Target Debye temperature within a set of crystals that contain zinc

Among 10 crystals that contain zinc, one is sought whose Debye temperature equals 272.0 K to within 10.0 K. Calculations with r2SCAN+D3(BJ)-ATM in the unnamed code are made for a single candidate at a time.

The candidates and their mean nearest-neighbour distance, as obtained in earlier calculations, are tabulated below.

\begin{tabular}{lrr}
\hline
candidate & structure & mean nearest-neighbour distance (Å) \\
\hline
MgZn3Cd2O6 & P31m & 1.9873 \\
MgZn3Sn2O8 & R-3m & 2.0029 \\
Zn2SnO4 & spinel & 2.0069 \\
MgZnAl4O8 & F-43m & 1.9143 \\
Mg3ZnSn2O8 & R-3m & 1.9981 \\
Zn2SeS & P-4m2 & 2.3642 \\
MgZnSeS & P3m1 & 2.3868 \\
Mg2Zn3CdO6 & P31m & 1.9740 \\
Mg3ZnCd2Se3S3 & P31m & 2.4474 \\
Mg3Zn2CdSe3S3 & P31m & 2.4143 \\
\hline
\end{tabular}

The choice is guided by earlier results for crystals that contain zinc, in which a larger mean nearest-neighbour distance usually accompanies a lower Debye temperature.

1. MgZn3Cd2O6 is taken first, and its Debye temperature is 333.3 K.
2. With the value above the target, a candidate with a larger mean nearest-neighbour distance is needed, and Zn2SnO4 (2.0069 Å) gives 428.1 K.
3. The result for Zn2SnO4 moved away from the target, against the rule of thumb, so the mean nearest-neighbour distance is evidently not the only factor. The search continues. Since the result is above the target, Zn2SeS is chosen next for its larger mean nearest-neighbour distance of 2.3642 Å. Its result is 315.5 K.
4. Since the result is above the target, Mg3Zn2CdSe3S3 is chosen next for its larger mean nearest-neighbour distance of 2.4143 Å. Its result is 275.1 K.

This meets the target of 272.0 K to within tolerance, and the search among the crystals ends.